The thickness of a film with (001) faces at which BaCl2 (Pnma) reaches the wanted minimum direct gap

The question was which thickness of a film with (001) faces brings the minimum direct gap of BaCl2 (Pnma) to 5.16 eV, give or take 0.04 eV. I answered it with PBEsol runs in Quantum ESPRESSO. We can only run it at 4.7, 9.4, 14 and 18.7 Å.

I began with a run at 4.7 Å. It came out at 5.87 eV.

My first run was at an end of the range. The value came out too high. That leaves settings on one side only, so I moved to 14 Å. It gives 5.14 eV. This lies within the tolerance of the target. The search took two runs.